Task: find which of 12 crystals that contain gallium has a band gap of 1.23 eV, within 0.10 eV. The band gap is calculated for one candidate at a time with r2SCAN in the unnamed code. Relaxation of the structures had been done separately with PBEsol. The known mean atomic mass of each candidate is listed below.

| candidate | mean atomic mass (u) |
|---|---|
| AlGa2BAs2N2 (Pm) | 44.4 |
| Gd2GaAu2As (P-6m2) | 142.2 |
| Al3Ga2Sb5 (C2) | 82.9 |
| Ga3In2As5 (I-4m2) | 81.3 |
| ScAl2Ga3As6 (P3m1) | 63.1 |
| NbGa6W2 (C222) | 97.7 |
| Al2GaInN4 (I-4) | 36.8 |
| GdAl2GaO6 (Cm) | 37.7 |
| Al3Ga2InP6 (Cm) | 43.4 |
| AlGa2In3As3N3 (P3m1) | 64.8 |
| AlGa2In3As6 (P3m1) | 80.0 |
| VGaC2 (Cm) | 36.2 |

Guiding rule, from earlier results for crystals that contain gallium: the mean atomic mass and the band gap mostly move in opposite directions, so a higher mean atomic mass points to a smaller band gap.

1. Starting with AlGa2In3As6, the calculated band gap is 0.33 eV.
2. Since the result is below target, ScAl2Ga3As6 is chosen for its lower mean atomic mass of 63.1 u. It gives 1.17 eV.

The search ends here with this crystal. Total: two runs.